This search finds the share of Ti replaced by Zr that gives TiN (rock salt) a longitudinal speed of sound of 8.8 km/s, within 0.1 km/s. Each run is a PBEsol calculation in Quantum ESPRESSO 7.5. Calculations are available only at 0, 25, 50, 75 and 100 %.

Starting at 75 %, the value is 8.4 km/s.

Below the target, and with one run the way to go is unclear. The run at 100 % gives 8.1 km/s.

A straight line through the last two runs reaches the target at about 42 %. The nearest available setting, 50 %, gives 8.8 km/s.

This is within the tolerance, so the search ends.